To find which of 11 crystals that contain iron reaches a maximum atomic spin moment of 1.277 μB within 0.050 μB, we ran PBE calculations in VASP 6.6.1, one candidate at a time. Values of mean nearest-neighbour distance for all candidates were available from earlier calculations:

| candidate | structure | mean nearest-neighbour distance (Å) |
|---|---|---|
| Fe2Ni8PdPt | P2/m | 2.5031 |
| FeCo3Ni3Ru | Pmm2 | 2.5046 |
| Fe2SnPbO6 | R3 | 2.0230 |
| Fe2Ni3 | P-3m1 | 2.4998 |
| FeCoNiPb | F-43m | 2.6492 |
| Fe2CoO4 | F-43m | 1.9384 |
| ZnFeC2O6 | R-3 | 1.4694 |
| NbFe | CsCl type | 2.6554 |
| MnFeAs2O6 | Cm | 1.8608 |
| CaMgFe4O8 | R3m | 1.9727 |
| InFeCo4NiSb | R3m | 2.5345 |

Among crystals that contain iron, a larger mean nearest-neighbour distance had mostly gone with a smaller maximum atomic spin moment in earlier results, and we chose candidates accordingly.

A first calculation for CaMgFe4O8 gave 3.483 μB.

Too high. The next candidate, NbFe, had a larger mean nearest-neighbour distance of 2.6554 Å and came out at 1.249 μB.

So this was the crystal in question, found after two runs.